The search covers 10 crystals of three elements. Target: a maximum zone-centre phonon frequency without LO shift of 211.2 cm⁻¹, within 30.0 cm⁻¹. Each run is one PET-OMAD-S calculation in UPET for one candidate. Here is the bulk modulus for each candidate, taken from earlier calculations.

| candidate | structure | bulk modulus (GPa) |
|---|---|---|
| NbAlO4 | P2/c | 205 |
| Ga3AlAs4 | P-4m2 | 64 |
| Re3Bi2S3 | P-62m | 108 |
| Li2CuSn | F-43m | 56 |
| B2PN | Pmn2_1 | 220 |
| CoSbS | P2_13 | 127 |
| CsAu4Se3 | P4/mmm | 42 |
| Mg5Se4S | I-4m2 | 47 |
| Sc2Si2O7 | C2/m | 164 |
| Pt2NCl | P-4m2 | 139 |

Among crystals of three elements, earlier results link bulk modulus and maximum zone-centre phonon frequency without LO shift: those with a higher bulk modulus mostly have a higher maximum zone-centre phonon frequency without LO shift. This helps us pick.

1. The first candidate is Ga3AlAs4. Its maximum zone-centre phonon frequency without LO shift comes out at 368.0 cm⁻¹.
2. Too high. We move to a lower bulk modulus and pick CsAu4Se3, whose bulk modulus is 42 GPa. This gives 159.2 cm⁻¹.
3. From a straight line through the two most recent points, a bulk modulus of about 47 GPa is expected to meet the target. Among those left, Mg5Se4S (47 GPa) is nearest, and its result is 349.2 cm⁻¹.

The search ends here without a match. The results so far and the search rule place the wanted bulk modulus between 42 GPa and 47 GPa. No untried candidate falls in that range. The closest result is that of CsAu4Se3, at 159.2 cm⁻¹.